Search over biaxial strain in the (001) plane for a chosen volume per atom in Zr2TiSiO8 (I-4m2)

The question is which biaxial strain in the (001) plane gives Zr2TiSiO8 (I-4m2) a volume per atom of 11.742 Å³, within 0.030 Å³. It is answered by calculations with MACE-MPA-0, carried out in MACE. Calculations are available only at the following settings: -2, -1, 0, +1 and +2 %.

A first calculation at 0 % gives 12.072 Å³. It is known that stretching a crystal usually gives it more volume. With the current value too high, the next run therefore uses -1 % and returns 11.912 Å³. The last two runs, joined by a straight line, point to about -2.1 %. The nearest setting that can be used is -2 %, giving 11.757 Å³. The result agrees with the target of 11.742 Å³ within the tolerance, so the search stops here.